This entry searches 9 films with (100) faces that contain silicon for one with a work function of 3.87 eV, within 0.03 eV. Each candidate is calculated in turn with PBEsol in GPAW. Earlier calculations already give the mean nearest-neighbour distance for every candidate, as listed here.

```
candidate	crystal structure	film	mean nearest-neighbour distance (Å)
Hf3Si2(100)	P4/mbm	10.5 Å	2.601
CeCu2Si2(100)	I4/mmm	4.0 Å	2.467
BaPtSi3(100)	I4mm	6.6 Å	2.609
TiVSi2Ge2(100)	C2	6.3 Å	2.509
SrSi2(100)	I4_1/amd	4.4 Å	2.559
CoNiSi4(100)	C2/m	12.3 Å	2.286
TaWSi4(100)	C2/m	4.0 Å	2.527
NbWSi4(100)	C2/m	8.0 Å	2.552
TiNiSiGe(100)	Pmn2_1	3.8 Å	2.382
```

Earlier results for films with (100) faces that contain silicon show that those with a larger mean nearest-neighbour distance mostly have a smaller work function, which helps guide the choice.

1. Starting with CoNiSi4(100), the calculation gives 4.93 eV.
2. That is above the target. Next comes TiVSi2Ge2(100), with a larger mean nearest-neighbour distance of 2.509 Å, and it gives 4.32 eV.
3. Since the result is above the target, a crystal with a larger mean nearest-neighbour distance comes next. Hf3Si2(100), at 2.601 Å, gives 3.88 eV.

That is close enough to 3.87 eV, which makes this the crystal the search was after.